Minimum optical phonon frequency of TiB2 (P6/mmm) as a function of pressure

The aim is to find the pressure at which the minimum optical phonon frequency of TiB2 (P6/mmm) reaches 557.52 cm⁻¹, within 2.00 cm⁻¹. This is determined from PBEsol calculations in Quantum ESPRESSO 7.5. The available settings are limited to 0, 4, 8, 12 and 16 GPa.

The first run, at 0 GPa, gives 526.01 cm⁻¹. Starting from an extreme setting gave a value that is too low. That leaves settings on one side only, and the next run, with 8 GPa, gives 547.23 cm⁻¹. The linear estimate from the last two runs is about 11.9 GPa. The closest setting that can be run is 12 GPa, and it gives 557.19 cm⁻¹. This run is within the tolerance. No further settings are tried.